Question: at which pressure does the density of LiBr (rock salt) reach 4.1 g/cm³, within 0.1 g/cm³? We answer this with PET-OMAD-S calculations in UPET 0.3.1. Runs can be done at 0, 5, 10 and 15 GPa and nowhere else. Any answer has to come from one of these settings.

The first run, at 0 GPa, gives 3.6 g/cm³.

The last result is too low. The relevant physics is that pressure raises the density. 5 GPa lies on the side this suggests. Its result is 4.1 g/cm³.

That is within the tolerance of the target. The search ends here.